## Biaxial strain in the (110) plane needed for a given density in AlPtMo6 (Pm-3)

For AlPtMo6 (Pm-3), the aim is to locate the biaxial strain in the (110) plane at which the density equals 10.852 g/cm³ within 0.020 g/cm³. The runs below were done with PET-OMat-S in UPET 0.3.1. For this question the available runs cover -1.6, -0.8, 0, +0.8 and +1.6 % only.

The first run, at 0 %, gives 10.659 g/cm³.

Given that stretching a crystal usually lowers its density, a result that is too low calls for a move toward -1.6 %. The run there gives 10.841 g/cm³.

This meets the target of 10.852 g/cm³ within the tolerance, and the search is complete.